## Share of Zr replaced by V as a control parameter for the density of ZrWSi (P-62m)

It is to be determined at which share of Zr replaced by V the density of ZrWSi (P-62m) reaches 10.10 g/cm³, within 0.02 g/cm³. This is answered by calculations with r2SCAN in VASP. The available settings are limited to 0, 33.3, 66.7 and 100 %, and no runs are possible at other values.

The search is started at 66.7 %, where 10.22 g/cm³ is found.
Because a single run gives no indication of how the setting should be changed to lower the value, a second run is performed at 100 %. The result is 10.36 g/cm³.
The last two runs are joined by a straight line, which meets the target at roughly 38 %. A run at 33.3 %, the nearest available setting, yields 10.10 g/cm³.
This is within the tolerance around the target of 10.10 g/cm³, and the search is ended after three runs.